Which share of As replaced by P brings the mean nearest-neighbour distance of YAs (rock salt) to 2.8225 Å? We accept results within 0.0040 Å. Each run is done with VASP at the PBEsol level. Only the settings 0, 25, 50, 75 and 100 % are available for runs.

At 100 %, the first calculation gives 2.8013 Å. Run one sat at the edge of the available settings. The value it gave was too low. So the search can only move one way from here. Next up is 50 %, which gives 2.8388 Å. A straight line through the last two points hits the target near 72 %. Running at 75 %, the closest setting, gives 2.8202 Å. This matches 2.8225 Å within the tolerance. No further runs are needed.